Using CP2K 2026.2 and LDA, the ionisation energy of 12 films that contain carbon is calculated one candidate at a time until a value of 4.75 eV within 0.05 eV is found. The crystal structures had been relaxed beforehand with PBEsol. Earlier calculations give the band gap of every candidate, as listed in the following table.

```
candidate,crystal structure,film,band gap (eV)
SnC(10-10),wurtzite,"12.3 Å, H-capped",2.174
Al4C3(11-20),R-3m,5.0 Å,0.206
Si9C(100),Imm2,3.7 Å,0.756
Si2Ge5C(11-20),P3m1,9.4 Å,0.319
SiGe2C(11-20),P3m1,7.0 Å,0.235
VTl2CS(11-20),P-6m2,3.5 Å,0.215
Si5Ge4C(11-20),R3m,3.8 Å,0.604
Si4GeC(11-20),P3m1,3.6 Å,0.579
In2CS(11-20),R3m,3.8 Å,0.997
ZrSiC2(11-20),P3m1,6.6 Å,0.188
Si5Ge3C2(100),Imm2,3.5 Å,0.691
BPC2(110),–,"11 Å, B at the surface",0.400
```

Among films that contain carbon, a larger band gap has mostly gone with a higher ionisation energy in earlier results. The choice of candidate is guided by this. Calculation of the first candidate, In2CS(11-20), yields 5.42 eV. With the result too high, SiGe2C(11-20) is calculated next, as its band gap of 0.235 eV is smaller. The value obtained is 4.53 eV. From a straight line through the two most recent points, a band gap of about 0.423 eV is expected to meet the target. Among those left, BPC2(110) (0.400 eV) is nearest, and its result is 5.22 eV. A straight-line estimate through the last two results gives a band gap of about 0.288 eV. The nearest remaining candidate, Si2Ge5C(11-20) at 0.319 eV, yields 4.78 eV. This result is close enough to 4.75 eV, and the crystal is taken as the one sought. In total, four runs were made.